We sought which of 11 films that contain tellurium has an ionisation energy of 5.756 eV, within 0.030 eV, calculating the ionisation energy one candidate at a time with HSEsol in VASP. The crystal structures used in these calculations had previously been relaxed at the r2SCAN level. From earlier calculations, the band gap is available for all candidates. These values are listed below.

| candidate | crystal structure | film | band gap (eV) |
|---|---|---|---|
| GeSnTeSe(11-20) | R3m | 4.2 Å | 1.384 |
| Cd2Hg3Te3Se2(010) | Cm | 9.2 Å | 1.528 |
| Cd2HgTeS2(11-20) | P3m1 | 4.3 Å | 2.570 |
| Ag2HgSiTe4(100) | I-42m | 6.3 Å | 1.639 |
| Cd5Te4S(11-20) | R3m | 9.0 Å | 2.105 |
| Pb2TeS(11-20) | R-3m | 8.9 Å | 1.683 |
| MgTe(001) | rock salt | 9.0 Å | 1.138 |
| Sc2GeTe4(100) | I-4m2 | 5.8 Å | 1.406 |
| HgCdTe2(11-20) | P3m1 | 6.9 Å | 2.054 |
| ZnHgTeSe(11-20) | R3m | 6.5 Å | 1.740 |
| ZnHg2Te3(010) | Imm2 | 6.9 Å | 1.669 |

Since earlier results for films that contain tellurium show that a larger band gap mostly goes with a higher ionisation energy, the candidates are chosen with this in mind.

We began with Cd2HgTeS2(11-20), whose ionisation energy comes out as 6.235 eV. With the result above the target, we turned to HgCdTe2(11-20), whose band gap of 2.054 eV is smaller, and found 5.844 eV. The value lies above the target, and the next candidate, ZnHgTeSe(11-20), has a smaller band gap of 1.740 eV. It yields 5.896 eV. Contrary to the rule of thumb, the result for ZnHgTeSe(11-20) moved away from the target, which shows that the band gap alone does not determine the outcome. As the result is too high, Cd2Hg3Te3Se2(010) was taken next because of its smaller band gap, 1.528 eV, and it gives 5.771 eV. The search therefore ends with this crystal, which is the one that was sought.